Finding the strain along [110] under uniaxial stress at which Hf4ZnSi (I422) reaches a target density

At which strain along [110] under uniaxial stress does the density of Hf4ZnSi (I422) reach 11.70 g/cm³, within 0.01 g/cm³? Runs with PBE in VASP 6.6.1 answer this. The available settings are -2, -1, 0, +1 and +2 %. No other setting can be run.

A first run at +2 % yields 11.55 g/cm³. It is known that stretching a crystal usually lowers its density. Because the current value is too low, the next run used +1 % and obtained 11.60 g/cm³.

By a straight line through the last two runs, the target lies at about -1.0 %. Taking the nearest setting, -1 %, the result is 11.70 g/cm³. That result is within the tolerance, and the search stops after three runs.